My aim was to find the pressure for which the density of Se2C (P4_2/mnm) comes to 3.69 g/cm³ with an accuracy of 0.05 g/cm³. I did this with HSE06+D3 in VASP 6.6.1. The settings available to me were 0, 1, 2, 3 and 4 GPa, and no others.

I started at 0 GPa and got 2.64 g/cm³.

The value so far was too low. Since pressure raises the density, I moved to 1 GPa, which gave 3.23 g/cm³.

I drew a straight line through my last two results, which crosses the target near 1.8 GPa. The nearest setting available was 2 GPa, giving 3.56 g/cm³.

The value was getting closer but had not reached the target yet. I therefore tried 3 GPa, a bit further on, which gave 3.80 g/cm³.

So the search ended here. The settings 2 GPa and 3 GPa are next to each other, and their results bracket 3.69 g/cm³ without either being close enough. I report 3 GPa as the closest, with 3.80 g/cm³. Drawing a straight line between the two results, I estimate that the target would be reached at about 2.5 GPa.